Adjusting the strain along [001] under uniaxial stress to set the transverse strain of TiCo2 (cubic Laves)

In this section, the strain along [001] under uniaxial stress was sought at which the transverse strain of TiCo2 (cubic Laves) reached 0.72 % to within 0.10 %. The runs were made with PBEsol in VASP 6.6.1. Only the settings -3, -1.5, +1.5 and +3 % were open to calculation.

The first run, at -1.5 %, gave 0.49 %.
The current result was too low. As a crystal that is stretched in one direction usually shrinks across it, the setting was moved to -3 %, where the value came out at 1.02 %.
The search ended without success. Between the neighbouring settings -3 % and -1.5 % the result crossed the target of 0.72 %, but both values lay outside the tolerance. The nearer of the two was -1.5 %, at 0.49 %, and a straight line between them gave about -2.2 % for the target.